Screening of films with (100) faces for a target work function

The task is to find which of 9 films with (100) faces has a work function of 3.781 eV, within 0.040 eV. The work function is calculated for one candidate at a time with PBE in VASP 6.6.1. Values of mean nearest-neighbour distance for each candidate, from earlier calculations, are listed below.

| candidate | crystal structure | film | mean nearest-neighbour distance (Å) |
|---|---|---|---|
| KAg3Se2(100) | C2/m | 22.6 Å | 2.789 |
| AuSn2(100) | Pbca | 7.1 Å | 2.765 |
| HgPtPb4(100) | I422 | 7.6 Å | 2.891 |
| GaCo2As(100) | P2_1 | 9.3 Å | 2.324 |
| Fe3Ni2Pt(100) | Cmmm | 7.3 Å | 2.484 |
| HfCoNiSi2(100) | I-4m2 | 5.6 Å | 2.334 |
| Ti2Ta3W5(100) | – | 8 Å, Ti at the surface | 2.689 |
| FeNi4(100) | C2/m | 3.6 Å | 2.397 |
| Zr2Zn(100) | I4/mmm | 8.2 Å | 2.922 |

In earlier results for films with (100) faces, mean nearest-neighbour distance and work function mostly change in opposite directions. Candidates are chosen accordingly.

For AuSn2(100), the first candidate, the calculated work function is 4.032 eV. Above target. Next is HgPtPb4(100), with a larger mean nearest-neighbour distance (2.891 Å). Result: 3.800 eV. The result matches the target, which identifies this crystal as the one sought and ends the search.